At what share of Fe replaced by Mn does the distance to the site's neighbours of Fe2P (P4/nmm) reach 2.184 Å, within 0.006 Å? Calculations with PBE in GPAW 26.7.0 answer this. The settings that can be computed are 0, 6.25, 12.5 and 25 %.

First run: 2.237 Å at 12.5 %.

Too high. A single run cannot show the direction, so 6.25 % is tried next. It gives 2.224 Å.

The last step went the right way but not far enough. The next run is at 0 %, further on. It gives 2.187 Å.

The target is met at 0 %, where the value is 2.187 Å.